The biaxial strain in the (001) plane at which the strain normal to the plane of InAuS3 (Cc) equals -0.35 % within 0.04 % is sought. Calculations are carried out with PET-OMAD-S in UPET. Only the settings -1.5, -0.75, +0.75 and +1.5 % are available for runs.

The initial setting is -1.5 %, for which the calculation gives 0.40 %. So far the result is too high. It is known that a crystal that is stretched in a plane usually gets thinner across it. The search is therefore moved to +0.75 %, and -0.15 % is obtained. The last two runs are joined by a straight line, which meets the target at roughly +1.57 %. A run at +1.5 %, the nearest available setting, yields -0.33 %. The target is thereby met within the tolerance, so no further runs are made.